The biaxial strain in the (100) plane that gives TiTaSiGe (Pmmn) a chosen volume per atom

For TiTaSiGe (Pmmn), the aim is to locate the biaxial strain in the (100) plane at which the volume per atom equals 16.16 Å³ within 0.03 Å³. The runs below were done with PBE in VASP. Calculations for this entry are available only at -1.2, 0, +1.2 and +2.4 %.

A first calculation at +2.4 % returns 16.33 Å³.

Given that stretching a crystal usually gives it more volume, a result that is too high calls for a move toward +1.2 %. The run there gives 16.14 Å³.

This result lies within the tolerance, and the search ends.

Exactly 16.16 Å³ would correspond, by interpolation between the runs, to about +1.33 %.